Finding the share of Cu replaced by Au that gives Cu2AgSn (Heusler) the wanted lattice parameter a

This entry searches for the share of Cu replaced by Au at which the lattice parameter a of Cu2AgSn (Heusler) is 6.7467 Å, allowing 0.0200 Å. r2SCAN calculations in VASP supply the values. For reference, the settings that can be run are 0, 12.5, 50, 75 and 100 %. Values in between cannot be computed directly.

At 50 % the result is 6.5530 Å. This is below the target. To see how the value responds, I run at 100 % as well and get 6.7605 Å.

That is close enough to the target of 6.7467 Å, and the search stops after two runs. Between the runs, an interpolation puts the exact value of 6.7467 Å at about 96.7 %.